Share of Se replaced by S and the transverse speed of sound of Zn2AlAgSe4 (I-42m)

Calculations with PBEsol in the unnamed plane-wave code show at which share of Se replaced by S the transverse speed of sound of Zn2AlAgSe4 (I-42m) comes to 2.41 km/s, within 0.03 km/s. The calculations can be done at 0, 25, 50, 75 and 100 % only.

The search begins at 50 %, with a result of 2.33 km/s.

This lies below the target. To learn which way to go, a second run follows at 75 %. It yields 2.46 km/s.

The search stops here with no match. The results for 50 % and 75 % enclose the target of 2.41 km/s, but neither is close enough. Of the two, 75 % is closer, with 2.46 km/s. A linear estimate puts the target at about 65 %.